## Finding a crystal with a wanted band gap among crystals of space group I-42m that contain sulfur

Target: a band gap of 1.64 eV, within 0.10 eV, among 15 crystals of space group I-42m that contain sulfur. Candidates are computed one by one using r2SCAN in VASP 6.6.1.

Each candidate with its known mean atomic mass:

\begin{tabular}{lr}
\hline
candidate & mean atomic mass (u) \\
\hline
HfBeAg2S4 & 66.44 \\
CdAu2SnS4 & 94.16 \\
MgZn2CdS4 & 49.46 \\
Na3AsS4 & 34.02 \\
Ga2HgS4 & 66.90 \\
ZnAg2SiS4 & 54.68 \\
CdCu2SnS4 & 60.81 \\
CdCu2GeS4 & 55.05 \\
CuAg2AsS4 & 60.31 \\
CdAg2SnS4 & 71.89 \\
Cu2AgSbS4 & 60.62 \\
Na2SrSnS4 & 47.57 \\
Na2SrSiS4 & 36.24 \\
Li2GaInS4 & 40.83 \\
TiCu2HgS4 & 62.97 \\
\hline
\end{tabular}

Earlier results show that, for crystals of space group I-42m that contain sulfur, the band gap is mostly smaller when the mean atomic mass is higher. This guides which candidate comes next.

We start with Na2SrSnS4, which gives 2.96 eV. Above the target, hence TiCu2HgS4 next, whose mean atomic mass of 62.97 u is higher. Result: 0.47 eV. From a straight line through the last two points, the mean atomic mass should be near 55.73 u. We choose CdCu2GeS4, with 55.05 u, and obtain 0.77 eV. Below the target, hence MgZn2CdS4 next, whose mean atomic mass of 49.46 u is lower. Result: 2.62 eV. A straight line through the last two results puts the target at a mean atomic mass of about 52.42 u. Closest among those left is ZnAg2SiS4 (54.68 u), which gives 1.66 eV. The result is within tolerance, so this is the crystal sought, and the search ends after five runs.